### Selecting by elastic constant C33 from a set of crystals of space group P3m1 that contain nitrogen

The task is to find, among 11 crystals of space group P3m1 that contain nitrogen, one whose elastic constant C33 is 202.44 GPa to within 20.00 GPa. Each candidate is calculated in turn with PET-MAD-S 1.6 in UPET.

We start from known values. The formation energy of each candidate has been calculated before, and the table shows the results.

<table>
<tr><th>candidate</th><th>formation energy (eV/atom)</th></tr>
<tr><td>AlIn2B5N8</td><td>-0.4223</td></tr>
<tr><td>AlIn2As2N</td><td>-0.3166</td></tr>
<tr><td>Zr2HfCN2</td><td>-1.7197</td></tr>
<tr><td>GaIn5SbN5</td><td>-0.0950</td></tr>
<tr><td>Ga3SbAsN</td><td>-0.0479</td></tr>
<tr><td>YAlN2</td><td>-1.4440</td></tr>
<tr><td>B4PN3</td><td>-0.7079</td></tr>
<tr><td>TaNbN2</td><td>-0.9287</td></tr>
<tr><td>Ga2InB3N6</td><td>-0.3487</td></tr>
<tr><td>ScAlIn4As2N4</td><td>-0.3418</td></tr>
<tr><td>ZrHfVN3</td><td>-1.6811</td></tr>
</table>

Among crystals of space group P3m1 that contain nitrogen, a higher formation energy mostly goes with a lower elastic constant C33, according to earlier results. This helps us choose the next candidate.

A calculation for Zr2HfCN2 comes first and yields 366.03 GPa.

We are above the target, so we move to YAlN2, with a higher formation energy of -1.4440 eV/atom. Its result is 210.09 GPa.

The result fits the target of 202.44 GPa, so this is the crystal we wanted. In all, the search took two runs.